The question is at which pressure the minimum direct gap of ZnSe (wurtzite) reaches 2.92 eV, within 0.01 eV. Calculations with mBJ in VASP answer it. The crystal structures had been relaxed with PBEsol before these calculations. Values can be obtained at 0, 0.5, 1 and 2 GPa, but not in between.

A first run is made at 2 GPa. The result is 3.03 eV. Too high a result at the end of the range leaves only one direction open. The first run gave such a result. The next run therefore uses 1 GPa. It yields 2.97 eV. A linear estimate from the last two runs puts the target near 0.17 GPa. The closest available setting is 0 GPa, which gives 2.92 eV. This meets the target of 2.92 eV within the tolerance. The search is complete.